For Ta2Nb4AsP5 (Cm), the mean nearest-neighbour distance depends on the strain along [010] under uniaxial stress. This search finds the strain along [010] under uniaxial stress that gives a mean nearest-neighbour distance of 2.529 Å, within 0.001 Å. The calculations are done with PET-MAD-S 1.6 in UPET. Only the settings -2, -1, 0, +1 and +2 % are available for runs.

The first run is at -1 %. It gives 2.534 Å.

The value so far is too high. Since stretching a crystal usually moves its atoms apart, the next setting is taken from the side this points to. That setting is -2 %. It gives 2.529 Å.

This value lies within the tolerance. The search is complete after two runs.